**Finding a crystal with a set defect formation energy among point defects in crystals that contain zirconium**

Among 9 point defects in crystals that contain zirconium, I am looking for one with a defect formation energy of 1.5 eV, within 0.2 eV. I calculate the defect formation energy one candidate at a time with PBEsol in VASP 6.6.1.

I start from earlier calculations, which give the maximum shift of a host atom for every candidate:

| candidate | crystal structure | defect | max. shift of a host atom (Å) |
|---|---|---|---|
| ZrHfSe4 | – | Zr-on-Hf antisite, sheet, cell of 36 atoms | 0.021 |
| ZrHfAl2Ni2 | P-62m | Zr vacancy, cell of 35 atoms | 0.244 |
| ZrTiN2 | R-3m | N vacancy (next to 3 Ti and 3 Zr), cell of 31 atoms | 0.099 |
| Zr3Si3N8 | R3 | Cu interstitial, cell of 29 atoms | 0.278 |
| Zr3GeO8 | I-42m | Zr vacancy (4-fold site), cell of 23 atoms | 0.260 |
| ZrHf7C4N4 | Fmm2 | Hf vacancy (site 4 of 5), cell of 31 atoms | 0.119 |
| ZrHfCN | P4/mmm | N vacancy, cell of 31 atoms | 0.108 |
| Zr3Au | Pm-3n | Au-on-Zr antisite, cell of 32 atoms | 0.052 |
| ZrHfNbN3 | I4mm | Nb vacancy, cell of 29 atoms | 0.095 |

Among point defects in crystals that contain zirconium, earlier results show that a larger maximum shift of a host atom mostly goes with a higher defect formation energy. I let this guide which candidate to try.

1. The first calculation, for the Zr-on-Hf antisite in ZrHfSe4, gives 0.0 eV.
2. The value is too low. So the next pick is the Au-on-Zr antisite in Zr3Au, whose maximum shift of a host atom is larger, at 0.052 Å. It gives 1.4 eV.

This crystal meets the target of 1.5 eV, and I stopped the search here.